This section determines the strain along [001] under uniaxial stress for which the mean nearest-neighbour distance of SrSi2 (I4_1/amd) is 2.6140 Å within 0.0030 Å. All runs use PBEsol in VASP. Runs are available at -2.4, -1.2, 0, +1.2 and +2.4 % and at no intermediate or further settings.

At 0 %, the first calculation gives 2.6004 Å. Because stretching a crystal usually moves its atoms apart, a value that is too low indicates which side to search. The next setting was +2.4 %, and the result was 2.6307 Å. From the last two runs, a linear estimate gives roughly +1.1 %. The next run is therefore at +1.2 %, the nearest possible setting, and gives 2.6154 Å. This meets the target within the tolerance. The search stops here, with three runs made in total.